At which biaxial strain in the (001) plane does the volume per atom of RuTe2 (Pa-3) reach 23.12 Å³, within 0.05 Å³? This is determined here through PET-OMat-S calculations in UPET. Calculations are available only at the following settings: 0, +1, +2 and +3 %.

A first calculation is made at 0 %, with the result 22.40 Å³. At this stage the result is too low. It is known that stretching a crystal usually gives it more volume. The search therefore moves to +1 %, where the value is 22.75 Å³. From the last two runs, a linear estimate puts the target at approximately +2.1 %. The nearest setting that can be used is +2 %, which gives 23.12 Å³. This lies within the tolerance, and the search ends here.

The runs described above are collected in the table that follows, ordered as they were performed.

```
strain (%)  volume per atom (Å³)
0                          22.40
1                          22.75
2                          23.12
```